The question is which of 12 crystals with the cubic perovskite structure has a transverse speed of sound of 3.34 km/s, within 0.09 km/s. I calculate the transverse speed of sound with PET-OMat-S in UPET 0.3.1, one candidate at a time.

The table below lists the mean atomic mass of each candidate, which is already known.

```
candidate  mean atomic mass (u)
PbZrO3                       69
RbBiO3                       68
CaTlF3                       60
SrSnO3                       51
RbGeBr3                      80
CsPbCl3                      89
KTiH3                        18
TlGeI3                      132
SrCuH3                       31
PbTiO3                       61
KCdF3                        42
SrZrO3                       45
```

Earlier results for crystals with the cubic perovskite structure show that those with a higher mean atomic mass mostly have a lower transverse speed of sound, and I use that to guide the choice.

First comes SrSnO3. Its transverse speed of sound is 3.78 km/s. Too high, so I move to a higher mean atomic mass. PbZrO3 has 69 u and comes out at 3.15 km/s. Going by a straight line through the last two results, the target lies near a mean atomic mass of 64 u. The closest remaining candidate is PbTiO3, at 61 u, which gives 3.33 km/s. With 3.33 km/s, PbTiO3 meets the target. That takes three runs.